Finding the biaxial strain in the (100) plane that gives Er2BiO2 (I4/mmm) a chosen density

For Er2BiO2 (I4/mmm), which biaxial strain in the (100) plane gives a density of 9.721 g/cm³? Within 0.020 g/cm³ is close enough. Calculations with PBEsol in VASP will tell. Runs are only possible at -1.5, -0.75, 0, +0.75 and +1.5 %.

Run one, at 0 %, returns 9.592 g/cm³.

The current value is too low. It is known that stretching a crystal usually lowers its density. This points towards -0.75 %, which gives 9.713 g/cm³.

The target is met, so the search finishes.